Among 10 point defects in crystals that contain sulfur, the search is for a crystal with a change in volume per atom of -0.81 %, allowing 0.10 %. Each candidate's change in volume per atom is computed in turn with r2SCAN+D3(BJ) in VASP.

Earlier calculations provide the distance to the site's neighbours of each candidate, as listed below.

```
candidate   crystal structure                      defect  mean distance to neighbours (Å)
GeSeS                    P3m1  Sb-doped, cell of 27 atoms                           2.6001
NbMo3S8                  Pmm2  Al-doped, cell of 24 atoms                           2.4165
PtS2                CdI2 type                       25% V                           2.3947
Hf2Se3S                  P3m1   P-doped, cell of 24 atoms                           2.5393
ZrHf2Se4S2                 Cm   N-doped, cell of 27 atoms                           2.0463
Mo2Se3S                  P3m1                    16.7% As                           2.5402
PtSn2S6                  C2/m  Br-doped, cell of 27 atoms                           2.8001
TaS2                     R-3m  Nb-doped, cell of 24 atoms                           2.4770
Zn3In2S6                 P3m1  Al-doped, cell of 33 atoms                           2.2813
TiMoSe2S2                P3m1  As-doped, cell of 24 atoms                           2.6365
```

The choice of candidates is guided by a trend seen in earlier results for point defects in crystals that contain sulfur, in which a larger distance to the site's neighbours is mostly accompanied by a larger change in volume per atom. The search starts with P-doped Hf2Se3S, which gives -1.29 %. Too low, then. Moving to a larger distance to the site's neighbours leads to Sb-doped GeSeS (2.6001 Å), for which the calculation returns 2.50 %. A linear estimate from the last two results gives a distance to the site's neighbours of about 2.5470 Å. Mo2Se3S with 16.7% As is nearest among those left. Its distance to the site's neighbours is 2.5402 Å, and it gives -0.87 %. That matches the target of -0.81 %, so this crystal is the one being looked for.